The strain along [010] under uniaxial stress required for SiO2 (C2/c) to have an electronic permittivity of 2.259, within a tolerance of 0.005, is found through a series of PBEsol calculations in VASP 6.6.1. Calculations are available only at the settings -4.5, -3, -1.5 and 0 %.

The opening run is made at 0 % and gives 2.231. The value from the first run, made at the end of the available range, is too low. The search accordingly moves to the settings that remain on one side, beginning with -3 %, which gives 2.294. Following a straight line through the two latest results leads to about -1.3 %. The nearest setting, -1.5 %, produces 2.262. This value lies within the tolerance of the target, so the search stops here.